At what pressure does the lattice parameter a of CuAsF4 (Cmmm) come to 6.4726 Å, within 0.0100 Å? To answer this, we ran calculations with PBEsol in VASP 6.6.1 at a sequence of settings. Our runs are restricted to 0, 3, 6 and 9 GPa, which means any answer must come from among these points.

Our starting point was 0 GPa, where the calculation gave 6.7313 Å. Since pressure usually shortens the lattice parameters, and the value found so far was too high, the search shifted to 6 GPa, where the result was 6.5621 Å. Following a straight line through the previous two results, we expected to meet the target at about 9.2 GPa. The closest available setting, 9 GPa, gave 6.4789 Å. This lies within the tolerance, so the search ended here after three runs.